Out of 14 crystals that contain oxygen, we want the one with a density of 10.03 g/cm³, within 0.30 g/cm³. Candidates are calculated in turn with PBE+D3(BJ), using VASP 6.6.1.

This table gives the known mean atomic mass for every candidate.

\begin{tabular}{lrr}
\hline
candidate & structure & mean atomic mass (u) \\
\hline
MnO & rock salt & 35.47 \\
Fe2O3 & R-3c & 31.94 \\
SrTiO3 & cubic perovskite & 36.70 \\
Al2O3 & Pnnm & 20.39 \\
CuO2 & P4/mmm & 31.85 \\
SnO2 & fluorite & 50.24 \\
Li2O & antifluorite & 9.96 \\
HfO2 & P2\_1/c & 70.16 \\
BaZrO3 & cubic perovskite & 55.31 \\
IrO2 & P4\_2/mnm & 74.74 \\
CrO2 & P-6m2 & 28.00 \\
CdO & rock salt & 64.20 \\
Al2O3 & P-6m2 & 20.39 \\
V2O5 & Pmmn & 25.98 \\
\hline
\end{tabular}

Among crystals that contain oxygen, a higher mean atomic mass has mostly gone with a higher density in earlier results. That guides which candidate we try.

1. The first calculation, for V2O5, gives a density of 3.38 g/cm³.
2. Since that is too low, we choose IrO2, with a higher mean atomic mass of 74.74 u, and obtain 11.49 g/cm³.
3. Drawing a line through the last two points, the target sits near a mean atomic mass of 65.96 u. CdO comes closest with 64.20 u and gives 8.01 g/cm³.
4. A straight line through the last two results puts the target at a mean atomic mass of about 70.32 u. The nearest remaining candidate is HfO2, at 70.16 u, and it gives 10.15 g/cm³.

This is the crystal we were after, found after four runs.